**The shear modulus of crystals of space group Cm and a search for a set value**

Which of 15 crystals of space group Cm has a shear modulus of 7.9 GPa, within 1.0 GPa? The shear modulus is calculated with PBEsol in the unnamed code, one candidate at a time.

Earlier calculations give the volume per atom of each candidate:

```
candidate       volume per atom (Å³)
Mg2ZnHgTeS3                     24.4
Zn4TeSe2S                       22.9
AlIn2BP4                        20.1
YScAlGaN4                       11.4
K2Li3TlI3Br3                    30.0
Ga3In3SbAs5                     26.4
AlGa2In2P5                      22.2
NbIn2SbO8                       14.2
K4Se5S                          29.0
Al5InSbAs4P                     24.1
Mg2ZnCd3O6                      13.9
Mg2Cd2TeS3                      25.8
Zn3Al3SbAs2Se3                  23.6
Cs2LiGaHF5                      16.7
AlGaIn2Sb3As                    30.0
```

Guide for the search: in earlier results for crystals of space group Cm, a larger volume per atom mostly came with a lower shear modulus.

1. We start with AlGa2In2P5 and obtain 41.6 GPa.
2. Too high, so we move to a larger volume per atom. For K2Li3TlI3Br3, with 30.0 Å³, the result is 7.6 GPa.

The match is within the tolerance, so the search over crystals is complete.